At which thickness of a film with (10-10) faces does InSb (wurtzite) attain an electron affinity of 3.687 eV (tolerance 0.020 eV)? This is addressed with PBE calculations performed in GPAW. Structural relaxation was performed with PBEsol before the property calculations. Calculations are available only at the following settings: 4, 8, 12 and 15.9 Å.

The first run, at 12 Å, gives 3.715 eV.

Since the value is too high and its dependence on the setting is unknown, a second point at 4 Å is calculated: 3.432 eV.

The results at 4 Å and 12 Å bracket the target. A run at 8 Å, between them, yields 3.674 eV.

This lies within the tolerance, and the search ends.